Lattice thermal conductivity at 300 K among crystals of space group P3m1

Target: lattice thermal conductivity at 300 K of 142.5 W/(m K), tolerance 2.0 W/(m K), among 9 crystals of space group P3m1. Lattice thermal conductivity at 300 K is computed per candidate, using r2SCAN in the unnamed code.

Available beforehand: mean atomic mass for every candidate.

```
candidate   mean atomic mass (u)
Al2In4As5P                  76.6
In6SbAs4P                   95.1
Mg2Zn2TeS3                  50.4
Si7Ge5                      46.6
AlGa3P4                     45.0
Ga2BSbAs2                   70.3
Zn5HgSe2S4                  67.8
Al5GaN6                     24.1
Al6SbP5                     36.5
```

Guide for the selection: in earlier results for crystals of space group P3m1, mean atomic masses and lattice thermal conductivities at 300 K mostly move in opposite directions.

First candidate: Zn5HgSe2S4. Lattice thermal conductivity at 300 K: 2.9 W/(m K). The result is below target, so Al5GaN6, with a lower mean atomic mass of 24.1 u, is next. It gives 141.4 W/(m K). Target met. This crystal ends the search after two runs.